We search for the pressure that gives LiCl (rock salt) a band gap of 7.072 eV within 0.005 eV. The band gap is calculated with revPBE+D3(BJ) in CP2K. Only the settings 0, 1.5, 3, 4.5 and 6 GPa are available for calculation.

At 3 GPa, the first run yields 7.038 eV. Too low a value results. A second run at 4.5 GPa is made to find the direction and gives 7.055 eV.

A linear estimate gives about 6.0 GPa. The nearest setting that can be used is 6 GPa. It gives 7.069 eV. With 7.069 eV, the run at 6 GPa meets the target of 7.072 eV. The search used three runs.

All runs described above are collected in the following table in chronological order.

\begin{tabular}{lr}
\hline
pressure (GPa) & band gap (eV) \\
\hline
3 & 7.038 \\
4.5 & 7.055 \\
6 & 7.069 \\
\hline
\end{tabular}